The question is which thickness of a film with (111) faces brings the minimum direct gap of K2Se (antifluorite) to 2.228 eV, within 0.008 eV. Each run uses PBE+D3 in VASP. The geometries come from an earlier relaxation with LDA. The search is limited to runs at 4.3, 8.6, 12.9 and 17.2 Å.

The search starts at 8.6 Å and gets 2.194 eV. This is below the target. To find the direction, a second run follows at 4.3 Å, giving 2.100 eV. The last step went the wrong way, so 12.9 Å, on the other side, is next. It gives 2.230 eV. This is within tolerance of the target, 2.228 eV, and the search ends after three runs.